### Finding the share of Br replaced by Cl that gives SrHBr (P4/nmm) a wanted lattice parameter c

Question: at what share of Br replaced by Cl is the lattice parameter c of SrHBr (P4/nmm) equal to 7.3900 Å, within 0.0100 Å? Method: PBE calculations with VASP 6.6.1. Only the settings 0, 25, 50, 75 and 100 % are available for runs.

At 50 %, the first result is 7.3511 Å.

We are too low, and a single run says nothing about the direction. So we also run at 25 %, which gives 7.3843 Å.

That is close enough to 7.3900 Å, so we stop.